The task is to find the biaxial strain in the (0001) plane that gives B (R-3m) a maximum zone-centre phonon frequency without LO shift of 1223.80 cm⁻¹. The result may differ from the target by 2.00 cm⁻¹. Each run uses PBEsol in GPAW 26.7.0. Runs can be carried out at -3, -2, -1 and 0 % and at no other settings.

The first setting tried is 0 %. The calculation gives 1185.29 cm⁻¹.
The first run was made at a setting at one end of the range, and its value was too low, so only settings on one side remain. The next run therefore uses −2 %, which gives 1210.15 cm⁻¹.
A straight line through the last two runs reaches the target at about −3.1 %. The nearest available setting is −3 %. It gives 1222.67 cm⁻¹.
That meets the target of 1223.80 cm⁻¹. No further runs are needed.